The task is to find, among 14 crystals that contain germanium, one with a minimum direct gap of 1.183 eV, to within 0.200 eV. Each candidate is calculated separately with r2SCAN in VASP 6.6.1.

For each candidate, the formation energy is already known from previous calculations:

```
candidate,formation energy (eV/atom)
CdGeN2 (I-42d),-0.119
TiGe2O6 (C2),-2.230
SiGe6O8 (F-43m),-1.564
HfSi2GeO8 (Immm),-2.750
Mg4SiGeO8 (P3m1),-2.801
Si4GeC5 (I-4m2),-0.215
GeTe (rock salt),-0.003
ZrSi3Ge2N8 (Pm),-0.920
Si5GeSn2 (P-42m),0.124
SiGeN2O (P2_1),-1.281
HfSi3Ge2N8 (Pm),-0.952
Si2Ge (Imm2),0.011
TiGeO4 (P6_3mc),-2.485
Cs2GeCl6 (Fm-3m),-1.650
```

For crystals that contain germanium, previous results suggest a simple guide: where the formation energy is higher, the minimum direct gap is mostly smaller. The candidates are picked with this in mind.

The search starts with TiGeO4, which gives 4.833 eV. That is too high, so the next candidate has a higher formation energy: GeTe, with -0.003 eV/atom. It gives 0.187 eV. A linear estimate from the last two results places the target near a formation energy of -0.535 eV/atom. The closest remaining candidate is Si4GeC5, at -0.215 eV/atom. It gives 1.939 eV. The last two points, on a straight line, reach the target at a formation energy near -0.124 eV/atom. The nearest candidate still untried is CdGeN2 (-0.119 eV/atom), which gives 1.210 eV. This is close enough to 1.183 eV, so this crystal is the answer to the search.